Finding the right pressure for a chosen lattice parameter c in Cu2HgSiS4 (I-42m)

The goal is a lattice parameter c of 10.08 Å for Cu2HgSiS4 (I-42m), give or take 0.02 Å. The question is what pressure gets there. We use PBEsol calculations in GPAW to find out. Runs were possible at a fixed set of settings only. These were 0, 2, 4, 6 and 8 GPa.

At 0 GPa, the calculation gives 10.26 Å. The current value is too high. Here the physics helps, since pressure usually shortens the lattice parameters. The next setting is therefore 2 GPa. It gives 10.17 Å.

A linear estimate from the last two results points to about 4.0 GPa. We run the closest setting, 4 GPa, and get 10.08 Å. That is within the tolerance, and the search ends.